The search concerns NbC (rock salt) and asks which pressure brings its lattice parameter a to 4.429 Å, within 0.002 Å. The answer is obtained from PBEsol calculations in the unnamed code. Calculations are available only at 0, 2.5, 5, 7.5 and 10 GPa.

At 0 GPa, the starting point, the calculation gives 4.450 Å. Pressure usually shortens the lattice parameters, as is known. As the value so far is too high, the search continues with 5 GPa, which produces 4.428 Å. This is within the tolerance of the target, and the search ends here.